## CaPd4O8 (R-3m): biaxial strain in the (0001) plane needed for a chosen strain normal to the plane

Target: a strain normal to the plane of 3.5 % for CaPd4O8 (R-3m), within 0.4 %, to be reached by adjusting the biaxial strain in the (0001) plane. Runs use PBEsol in VASP. We can run at -3, -1.5, +1.5 and +3 %, nothing in between.

Starting at +3 %: -4.1 %. A crystal that is stretched in a plane usually gets thinner across it. With the current value too low, that points to -1.5 %, which gives 1.8 %.

By a straight line through the last two points, the target lies at about -2.8 %. The run at -3 %, the closest setting available, gives 3.5 %. Done. At -3 % the result is 3.5 %, within range of 3.5 %, after three runs.